**A worked search: band gap across crystals of space group P3m1 that contain nitrogen**

We have 11 crystals of space group P3m1 that contain nitrogen and want one whose band gap is 2.9 eV, give or take 0.1 eV. The band gap is calculated with the unnamed plane-wave code at the HSE06+D3(BJ)-ATM level, one crystal at a time. Note for beginners: the structures were not relaxed with the same method. That step was done beforehand with PBEsol. For every candidate we already know the mean atomic mass, as shown in the following table.

\begin{tabular}{lr}
\hline
candidate & mean atomic mass (u) \\
\hline
AlIn5N6 & 57 \\
Mg4SiSn3N8 & 37 \\
TaGaN2 & 70 \\
Al2Ga3InN6 & 38 \\
MgSiN2 & 20 \\
MgSnN2 & 43 \\
TaAlN2 & 59 \\
YAl2Ga3N6 & 36 \\
AlGa5N6 & 38 \\
TaInN2 & 81 \\
ScAl2Ga3N6 & 33 \\
\hline
\end{tabular}

For crystals of space group P3m1 that contain nitrogen, earlier results suggest that the band gap is mostly smaller where the mean atomic mass is higher. This is our guide in choosing the next candidate.

We begin with MgSnN2, which gives a band gap of 0.8 eV. Too low. Following the rule of thumb, we move to a lower mean atomic mass and try MgSiN2 (20 u), which gives 2.9 eV. We have found it: MgSiN2 gives 2.9 eV after two runs.